## A search over crystals that contain tellurium for a given Debye temperature

Among 11 crystals that contain tellurium, I looked for one with a Debye temperature of 263.0 K to within 5.0 K. The calculations were done with SevenNet-0 in SevenNet 0.13.0, one candidate at a time.

The mean atomic mass of each candidate is already known and is listed below.

| candidate | structure | mean atomic mass (u) |
|---|---|---|
| Be4Te3O | P-43m | 54.4 |
| Ba2TeO5 | C2/c | 60.3 |
| ScBiSb2Te3Se3 | Pm | 111.7 |
| Na2YTe2F | Cmmm | 68.2 |
| Mg2HgTe2Se | P3m1 | 97.2 |
| Mg6TeSeS4 | P3m1 | 40.1 |
| Zn4Te2SeS | C2/m | 78.5 |
| Ti4TeO3 | P-6m2 | 45.9 |
| Mg2ZnCd2Te5 | R3m | 97.7 |
| ZnTe | P6_422 | 96.5 |
| Be3CdTe2S2 | Cmm2 | 57.3 |

The choice was guided by earlier results for crystals that contain tellurium, where those with a higher mean atomic mass mostly had a lower Debye temperature. The first candidate was Zn4Te2SeS, with a Debye temperature of 225.1 K. Since the result is below the target, I moved to a lower mean atomic mass and took Na2YTe2F (68.2 u), which gave 218.2 K. With Na2YTe2F, the result went the wrong way, which shows that the mean atomic mass doesn't decide everything. I continued the search. Since the result is below the target, I moved to a lower mean atomic mass and took Be3CdTe2S2 (57.3 u), which gave 263.3 K. That matches the target of 263.0 K within the tolerance, so this is the crystal I was looking for. It took three runs to find it.